Tuning Al5AsP4 (Imm2) to a wanted volume per atom by varying the strain along [100] under uniaxial stress

We want the strain along [100] under uniaxial stress at which Al5AsP4 (Imm2) has a volume per atom of 20.86 Å³, give or take 0.02 Å³. The runs below use PET-MAD-S 1.6 in UPET 0.3.1. The choice is limited to -3, -2, -1 and 0 %, so any answer has to be one of those.

Starting at 0 %, the run gives 20.98 Å³.

The value so far is too high. Since stretching a crystal usually gives it more volume, the next setting to try is -1 %, and that gives 20.87 Å³. That meets the target within the tolerance, and the search ends here.